The task is to find, among 12 crystals of space group C2/m, one with a volume per atom of 10.94 Å³, to within 0.80 Å³. Each candidate needs its own r2SCAN calculation in VASP 6.6.1. You start from the known mean atomic masses of the candidates, listed below.

| candidate | mean atomic mass (u) |
|---|---|
| YAlIn2N4 | 50.19 |
| ZrHf3N4 | 85.34 |
| Na2Ag7P3 | 74.50 |
| Y2Sc2AlN5 | 36.47 |
| KAu3S2 | 115.69 |
| HfGa6W | 97.58 |
| SrTl2PbI6 | 146.50 |
| MgZnO2 | 30.42 |
| Ta3NbC2 | 109.96 |
| Y2Sc3InN6 | 42.63 |
| Mg2P2O7 | 20.23 |
| ZrHf2WC4 | 85.01 |

We pick candidates with a simple rule that holds for crystals of space group C2/m: a higher mean atomic mass usually comes with a larger volume per atom.

The first candidate is ZrHf2WC4, and its volume per atom comes out as 11.92 Å³. Too high, so you choose Na2Ag7P3, whose mean atomic mass is lower at 74.50 u. The calculation gives 29.35 Å³. With Na2Ag7P3, the value moves the wrong way. The mean atomic mass does not tell the whole story, so you keep searching. To bring the value down, you take Mg2P2O7, with a lower mean atomic mass (20.23 u), and obtain 10.57 Å³. The value is close enough to 10.94 Å³, so this crystal is the answer.